The search looks for the biaxial strain in the (110) plane that brings the mean nearest-neighbour distance of La2ZnNiSb4 (P-4m2) to 2.9198 Å within 0.0020 Å, using SevenNet-0 calculations in SevenNet. The available settings are -2.4, -1.6, -0.8 and 0 %. Runs at other settings are not possible.

Run 1 at 0 %: 2.9505 Å. The current value is too high. Since stretching a crystal usually moves its atoms apart, the next run uses -0.8 %, which gives 2.9346 Å. Drawing a straight line through the last two runs puts the target at about -1.54 %. The run at -1.6 %, nearest to it, gives 2.9188 Å. The tolerance is met, which completes the search after three runs.